### Tuning the change in volume per atom of In3CuAg2Au9 (P3m1) through the pressure

This search looks for the pressure that gives In3CuAg2Au9 (P3m1) a change in volume per atom of −7.044 %, within 0.200 %. Each run is a calculation with PBE in VASP 6.6.1. The calculations could be run only at 2, 4, 6 and 8 GPa.

At 4 GPa, the first calculation yields −3.951 %. The result lies above the target. A second run, at 8 GPa, is needed to find the direction. It yields −7.039 %. That is within the tolerance, so the search ends here.